This section determines the biaxial strain in the (0001) plane at which the maximum atomic spin moment of CaMn2Sb2 (P-3m1) reaches 2.96 μB, within 0.01 μB. The answer is obtained from PBEsol calculations in GPAW. The available runs are restricted to the settings 0, +1, +2 and +3 %.

The first run, at 0 %, gives 2.85 μB. Because the initial run was made at the extreme setting and its value was too low, the search could continue in one direction only. At +1 % the value is 2.88 μB. A straight line through the last two runs reaches the target at about +3.7 %. The nearest available setting is +3 %, which gives 2.96 μB. This meets the target within the tolerance, and the search is concluded.